To find a crystal among 10 crystals that contain iridium with a bulk modulus of 341.74 GPa (within 6.00 GPa), I calculated candidates one at a time using PBEsol in VASP. Earlier calculations give the volume per atom of every candidate, listed below.

```
candidate              volume per atom (Å³)
IrWO5 (Amm2)                         13.050
PdIrSi2 (Pmm2)                       13.650
MgTiGaIr (F-43m)                     14.738
TaIrSn (half-Heusler)                19.537
AlCuAgIr (P3m1)                      14.185
Al3Cu2Ir (Cmmm)                      13.068
CrIr (P4/mmm)                        12.735
Ir3Ge (I4/mcm)                       14.158
ZnIr (CsCl type)                     13.436
Al3Ir (P-6m2)                        15.164
```

The choice is guided by a trend seen in earlier results for crystals that contain iridium: a larger volume per atom mostly goes with a lower bulk modulus. I began with Ir3Ge and got a bulk modulus of 314.29 GPa. Too low. Moving to a smaller volume per atom, the next candidate is ZnIr at 13.436 Å³, giving 238.50 GPa. Against expectation, ZnIr lands further from the target, which shows that volume per atom isn't the only factor. Since the result is below the target, I picked CrIr, with a smaller volume per atom of 12.735 Å³, and got 338.19 GPa. This crystal matches 341.74 GPa within tolerance, which ends the search.